Sought: the strain along the line at right angles to a shortest lattice vector under uniaxial stress at which ZrSnS4 (single layer) has a band gap of 1.117 eV, within 0.004 eV. Calculated with HSE06@PBE in GPAW. All calculations used structures relaxed earlier with r2SCAN. The available settings are limited to 0, +0.8, +1.6 and +2.4 %.

First run at +1.6 %: 1.142 eV.
This is too high, and one run does not show which way to go. A second run at +2.4 % gives 1.117 eV.
This is within the tolerance. The search is complete after two runs.